A target minimum direct gap of 2.080 eV, with a tolerance of 0.030 eV, is set for Al2AsP (R3m). The required biaxial strain in the (0001) plane is located by calculations with PBE+D3(BJ) in CP2K 2026.2. The available settings are limited to 0, +1.2, +2.4 and +3.6 %.

A first run is made at 0 % and gives 2.224 eV. +1.2 % was chosen next and gave 2.079 eV. It was selected because the first run, made at an extreme setting, gave a value that was too high, which leaves only the settings on one side. The result is close enough to 2.080 eV, so the search is ended. In total, two runs were made.